We determine the thickness of a film with (110) faces at which the mean nearest-neighbour distance of AlN (zinc blende) reaches 1.8662 Å within 0.0020 Å, using WC calculations in GPAW. Calculations are available only at the following settings: 4.7, 7.8, 10.9 and 14 Å.

The search starts at 10.9 Å, giving 1.8592 Å. Too low. To determine the trend, a second run is made at 4.7 Å, yielding 1.8270 Å. The last step moved away from the target. The next run, on the other side, at 14 Å, gives 1.8671 Å. With this result inside the tolerance, the search concludes after three runs.